### Volume per atom of AlP (zinc blende) as a function of pressure

Target: a volume per atom of 21.1 Å³ ± 0.1 Å³ for AlP (zinc blende), by adjusting the pressure. Calculations: GFN1-xTB, tblite. Runs are only possible at the settings 0, 1.5, 3 and 6 GPa.

The first run, at 6 GPa, gives 20.0 Å³.

So far the result is too low. It is known that pressure lowers the volume per atom, so 1.5 GPa is the next setting to try. It gives 21.1 Å³. This meets the target of 21.1 Å³ within tolerance, and the search ends after two runs in total.